The density of AlGaSbAs (Pmm2) as a function of biaxial strain in the (001) plane

We want to find the biaxial strain in the (001) plane at which AlGaSbAs (Pmm2) has a density of 4.65 g/cm³, to within 0.01 g/cm³. The calculations use PBE in VASP. Calculations can be done at -3, -2, -1 and 0 % and at no other settings.

The first run, at 0 %, gives 4.54 g/cm³.

The current value is too low. From physics, stretching a crystal usually lowers its density, so the search moves on to -1 %. The result is 4.60 g/cm³.

Going by a straight line through the two latest runs, the target sits at about -1.8 %. We run at -2 % and obtain 4.65 g/cm³.

That is within the tolerance, so the search ends here after three runs.